### Which of the crystals with the zinc-blende structure has the wanted band gap

The task is to find, among 13 crystals with the zinc-blende structure, a crystal with a band gap of 5.929 eV. The tolerance is 0.200 eV. The calculations use HSE06 in VASP 6.6.1, one candidate at a time. For each candidate, earlier calculations provide the mean nearest-neighbour distance. The table collects these values.

| candidate | mean nearest-neighbour distance (Å) |
|---|---|
| ZnSe | 2.47 |
| BeSe | 2.23 |
| CdSe | 2.66 |
| TaSn | 2.72 |
| GaAs | 2.46 |
| ZnS | 2.35 |
| MgS | 2.45 |
| ZrS | 2.47 |
| BP | 1.96 |
| BeS | 2.10 |
| InAs | 2.64 |
| BN | 1.56 |
| SiGe | 2.40 |

Earlier results for crystals with the zinc-blende structure show a pattern. Those with a larger mean nearest-neighbour distance mostly have a smaller band gap. This guides our choice among them.

First, ZnS is calculated. Its band gap is 3.306 eV. Since the result is too low, the next candidate has a smaller mean nearest-neighbour distance. It is BP, whose mean nearest-neighbour distance is 1.96 Å. The calculation gives 1.971 eV. Against the rule of thumb, BP moved the value away from the target. The mean nearest-neighbour distance is therefore not the only thing that matters. The search proceeds. Since the result is too low, the next candidate has a smaller mean nearest-neighbour distance. It is BN, whose mean nearest-neighbour distance is 1.56 Å. The calculation gives 5.816 eV. This is within the tolerance of the target. This crystal is the one we were looking for.